We had 13 crystals of four elements and wanted one with a mean nearest-neighbour distance of 2.1617 Å, give or take 0.0200 Å. Each candidate took its own PBE+D3(BJ) calculation in the unnamed code, one after the other.

We already had the mean atomic mass for each candidate, as the table below shows.

\begin{tabular}{lr}
\hline
candidate & mean atomic mass (u) \\
\hline
WMoSe3S (Cm) & 91.46 \\
W2Mo2Te5Se3 (Pm) & 119.54 \\
In4Te2SeS (Pm) & 103.19 \\
Hf2Te2SeS (Cm) & 120.54 \\
ReMoSe2S2 (P-6m2) & 84.04 \\
TaNbSe3S (P3m1) & 90.47 \\
TaNb5Se3O9 (P31m) & 57.02 \\
TaWSeS3 (P3m1) & 89.99 \\
LaY3Ge2I4 (Pm) & 105.85 \\
AlGa3Te2Se2 (P3m1) & 81.16 \\
CdBiBrO2 (P2\_1/m) & 86.66 \\
In6Te2Se3S (Cm) & 101.09 \\
CaHgH3F (Amm2) & 43.78 \\
\hline
\end{tabular}

Earlier results for crystals of four elements showed that those with a higher mean atomic mass mostly had a larger mean nearest-neighbour distance. We used that to guide the choice. First up was WMoSe3S. Its mean nearest-neighbour distance was 2.4862 Å. Since the result was above the target, we moved to a lower mean atomic mass and took TaNb5Se3O9 (57.02 u), which gave 2.1510 Å. That matched the target of 2.1617 Å, and the search ended after two runs.